Among 11 point defects in crystals that contain carbon, I search for a change in volume per atom of 3.62 % within 0.20 %, using PBEsol in VASP for one candidate after another. The distance to the site's neighbours of each candidate is known from earlier calculations and is listed below.

| candidate | crystal structure | defect | mean distance to neighbours (Å) |
|---|---|---|---|
| ZrHfAl4C5 | R3m | 6.67% N | 2.05 |
| Y2H2C | P-3m1 | Si-doped, cell of 30 atoms | 2.73 |
| Zr2TaC2N | I4/mmm | Sn-doped, cell of 30 atoms | 2.31 |
| Ti3Ta3Al2C4 | P3m1 | 16.7% V | 2.02 |
| Si4GeC3 | Pmm2 | P-doped, cell of 32 atoms | 2.24 |
| TiNbCN | P4/mmm | Ta-doped, cell of 32 atoms | 2.16 |
| TaSi2C3 | P3m1 | Sb-doped, cell of 24 atoms | 2.15 |
| TaSiC2 | P3m1 | 25% P | 2.28 |
| TiTaC2 | R-3m | 7.14% S | 2.38 |
| Ca2Y2As2C | P-6m2 | 25% Se | 2.99 |
| SnC | R3m | 4.76% Ga | 2.07 |

Among point defects in crystals that contain carbon, those with a larger distance to the site's neighbours have mostly shown a larger change in volume per atom in earlier results. I relied on this when selecting candidates.

SnC with 4.76% Ga comes first, and its change in volume per atom is -1.09 %. Since the value is below the target, I choose TiTaC2 with 7.14% S, whose distance to the site's neighbours is larger at 2.38 Å. Its result is 3.17 %. That is too low, so I take a crystal with a larger distance to the site's neighbours next: Si-doped Y2H2C, with 2.73 Å. It gives 3.60 %. It matches the target of 3.62 %, so the search ends with this crystal.